This section determines the biaxial strain in the (100) plane for which GaIn2BAs4 (I-4) has a volume per atom of 22.882 Å³, with a tolerance of 0.050 Å³. The calculations were done with UPET at the PET-OMat-S level. Calculations are available only at the following settings: -2, -1, 0, +1 and +2 %.

Run 1 at 0 % gives 23.307 Å³. The last value is too high. Because stretching a crystal usually gives it more volume, the search moves to -1 %. The result there is 23.047 Å³. The linear estimate is -1.6 %. The next run is therefore at -2 %, and it gives 22.783 Å³. Settings -2 % and -1 % are adjacent among those available, and the target of 22.882 Å³ lies between their results. Neither result is within the tolerance. The closest is that of -2 %, at 22.783 Å³. Linear interpolation between the two results reaches 22.882 Å³ at about -1.6 %.

All runs are summarised below in the order of execution.

<table>
<tr><th>strain (%)</th><th>volume per atom (Å³)</th></tr>
<tr><td>0</td><td>23.307</td></tr>
<tr><td>-1</td><td>23.047</td></tr>
<tr><td>-2</td><td>22.783</td></tr>
</table>